Task: find which of 14 crystals of space group Pmm2 that contain selenium has a longitudinal speed of sound of 3.295 km/s within 0.070 km/s, calculating the longitudinal speed of sound with PET-MAD-S 1.6 in UPET 0.3.1 for one candidate at a time.

From earlier calculations, the candidates have the following mean nearest-neighbour distances.

<table>
<tr><th>candidate</th><th>mean nearest-neighbour distance (Å)</th></tr>
<tr><td>InCuSeS</td><td>2.3891</td></tr>
<tr><td>MgZnTeSe</td><td>2.5622</td></tr>
<tr><td>Mg3CdSeS3</td><td>2.4815</td></tr>
<tr><td>Zn2Cd2TeSe2S</td><td>2.5003</td></tr>
<tr><td>GaCuSeS</td><td>2.3230</td></tr>
<tr><td>Mg3CdTe2SeS</td><td>2.6060</td></tr>
<tr><td>AlCuSeS</td><td>2.3102</td></tr>
<tr><td>Mg3CdTeSeS2</td><td>2.5379</td></tr>
<tr><td>TlCuSeS</td><td>2.4083</td></tr>
<tr><td>ScCuSeS</td><td>2.3786</td></tr>
<tr><td>Cd2Hg2SeS3</td><td>2.5680</td></tr>
<tr><td>CdHgSeS</td><td>2.5888</td></tr>
<tr><td>Be2Cd4Te5Se</td><td>2.6225</td></tr>
<tr><td>Mg2Cd4Te5Se</td><td>2.7766</td></tr>
</table>

In earlier results for crystals of space group Pmm2 that contain selenium, mean nearest-neighbour distances and longitudinal speeds of sound mostly move in opposite directions, a larger mean nearest-neighbour distance going with a lower longitudinal speed of sound. This guides the choice. The first run, for Zn2Cd2TeSe2S, gives 3.885 km/s. The result is too high. Be2Cd4Te5Se, with the larger mean nearest-neighbour distance of 2.6225 Å, follows and gives 3.591 km/s. The last two results, joined by a straight line, point to a mean nearest-neighbour distance near 2.7455 Å. Mg2Cd4Te5Se, at 2.7766 Å, comes nearest and gives 3.302 km/s. This matches 3.295 km/s within the tolerance, so this crystal is the one looked for.